Y2GaInO6 (P-6m2): the pressure that gives a lattice parameter c of 11.6788 Å within 0.0200 Å is sought. Each run uses MACE-MPA-0 in MACE. Runs are possible only at 0, 4, 8, 12 and 16 GPa.

Starting at 0 GPa: 11.8542 Å. Current result: too high. Because pressure usually shortens the lattice parameters, 8 GPa is the setting to try next. The run gives 11.6918 Å. The target is met within tolerance after two runs. No further runs.